For MnFeB8 (P2/m), where does the mean nearest-neighbour distance hit 1.7361 Å, to within 0.0020 Å, as we vary the strain along [001] under uniaxial stress? We find out with PBE in the unnamed plane-wave code. Now, runs can be done at -3, -2, -1 and 0 %, but not at any other setting.

The first run is at 0 %, and it comes out at 1.7679 Å.

The value so far is too high, and since stretching a crystal usually moves its atoms apart, the next setting to try is -2 %, which gives 1.7456 Å.

From the last two runs, a straight line suggests about -2.9 %. So -3 % is next, being the nearest we have, and it comes out at 1.7351 Å.

That is close enough, and with three runs made the search is finished.